### Finding a target mean nearest-neighbour distance within crystals of the CsCl type

The search covers 13 crystals of the CsCl type. Goal: a mean nearest-neighbour distance of 3.094 Å, within 0.020 Å. Each candidate is run separately with optB88-vdW in VASP 6.6.1. Each candidate comes with a known mean atomic mass, as follows:

```
candidate,mean atomic mass (u)
ScCu,54.3
MgPd,65.4
AlFe,41.4
AlCu,45.3
ScCd,78.7
YZn,77.1
ZrRh,97.1
YAu,142.9
TiRh,75.4
AlAg,67.4
AlRu,64.0
ScAg,76.4
ScAl,36.0
```

In earlier results on crystals of the CsCl type, mean atomic masses and mean nearest-neighbour distances mostly rise together: a higher mean atomic mass, a larger mean nearest-neighbour distance. That guides the choice. A first run on MgPd returns a mean nearest-neighbour distance of 2.744 Å. Too low. A crystal with a higher mean atomic mass comes next: ZrRh, at 97.1 u. It gives 2.850 Å. To bring the value up, the next candidate has a higher mean atomic mass: YAu (142.9 u). It returns 3.108 Å. This is the crystal that was looked for.